Task: determine the strain along [11-20] under uniaxial stress for which the minimum direct gap of NaBiS2 (R-3m) equals 1.594 eV to within 0.005 eV, using PBE calculations in the unnamed code. Calculations can only be run at the following settings: 0, +1, +2 and +3 %.

Run 1 at 0 %: 1.618 eV. The first run, at the outermost setting, gave a value that is too high. With that, the search can only move in one direction. Next comes +1 %, with a result of 1.592 eV.

That is close enough to the target, so we stop here. Exactly 1.594 eV corresponds, by interpolation, to about +0.92 %.